Which strain along [001] under uniaxial stress brings the volume per atom of NiGe (Pnma) to 13.100 Å³, within 0.010 Å³? HSE06 calculations in the unnamed plane-wave code are made at several settings to find out. Runs are available only at -2, -1, 0, +1 and +2 %.

A first calculation at 0 % yields 13.178 Å³. So far the value was too high. The next setting, -2 %, lies on the side indicated by the fact that stretching a crystal usually gives it more volume. Its result was 13.081 Å³.

The target lies between the results at -2 % and 0 %, so the next run is at -1 %. It gives 13.130 Å³. Settings -2 % and -1 % are next to each other and their results enclose the target of 13.100 Å³. Neither is close enough. The closer of the two is -2 %, at 13.081 Å³. On a straight line between them, the target lies near -1.6 %.